### Finding the thickness of a film with (001) faces that gives MgZnO2 (I4_1/amd) the wanted minimum direct gap

To find the thickness of a film with (001) faces that brings the minimum direct gap of MgZnO2 (I4_1/amd) to 2.81 eV, within a tolerance of 0.01 eV, a sequence of PBEsol calculations was run with VASP. It should be kept in mind that the available settings are limited to 4.3, 6.4, 8.5 and 10.6 Å.

At 6.4 Å, the initial calculation yields 2.74 eV. The result falls short of the target, but one run alone does not reveal which way to move, so a further calculation at 10.6 Å follows and gives 2.81 eV. As this result falls within the tolerance around the target of 2.81 eV, the search stopped at this point.